### Films that contain tantalum with a target electron affinity: a computational search

To identify which of 8 films that contain tantalum has an electron affinity of 5.03 eV within 0.07 eV, we compute the electron affinity of individual candidates sequentially with LDA in VASP. For each candidate, the mean nearest-neighbour distance has been determined in earlier calculations. These values are collected below.

| candidate | crystal structure | film | mean nearest-neighbour distance (Å) |
|---|---|---|---|
| ScTaO4(001) | P2/c | 10.1 Å | 1.919 |
| TaSeN(010) | P2_1/c | 8.6 Å | 2.169 |
| TaNO(001) | P2_1/c | 7.6 Å | 1.948 |
| TaC(110) | zinc blende | 6.7 Å | 2.013 |
| TaAlO4(100) | I-4m2 | 7.6 Å | 1.853 |
| TaNbO5(100) | Pmn2_1 | 3.8 Å | 1.851 |
| Ta2O5(010) | Cmmm | 19.4 Å | 1.923 |
| Li2TaNbN4(010) | C2/m | 6.1 Å | 1.948 |

The choice of the next candidate is informed by earlier results for films that contain tantalum, in which the electron affinity tends to be larger where the mean nearest-neighbour distance is larger.

We begin with TaNO(001), for which the electron affinity comes out as 5.44 eV. The value lies above the target. The next candidate, ScTaO4(001), has a smaller mean nearest-neighbour distance of 1.919 Å and gives 3.79 eV. The value lies below the target. The next candidate, Ta2O5(010), has a larger mean nearest-neighbour distance of 1.923 Å and gives 5.05 eV. With this result, the desired crystal has been found after three runs in total.